Using UPET 0.3.1 with PET-MAD-S 1.6, we change the biaxial strain in the (010) plane for GeSn5 (Cm) until its mean nearest-neighbour distance lies within 0.002 Å of 2.745 Å. Only 0, +1.2, +2.4 and +3.6 % are available as settings for the runs.

A first calculation at +1.2 % yields 2.755 Å. So far the result is too high, and stretching a crystal usually moves its atoms apart. The search therefore moves to 0 % and obtains 2.745 Å. Done: 0 % gives 2.745 Å, within the tolerance.